We seek the biaxial strain in the (0001) plane for which the calculated density of states near the Fermi level of Rh6GePb (P-6m2) equals 0.834 states/eV per atom within 0.005 states/eV per atom. All runs use PBEsol in VASP 6.6.1. The structures used here come from an earlier relaxation with PBE. Only the settings -1.2, 0, +1.2 and +2.4 % can be computed.

The search starts at 0 %. The result there is 0.849 states/eV per atom. With the value above the target and no trend yet known, the next run is at −1.2 %. It yields 0.835 states/eV per atom. This agrees with the target of 0.834 states/eV per atom to within the tolerance, which ends the search after two runs.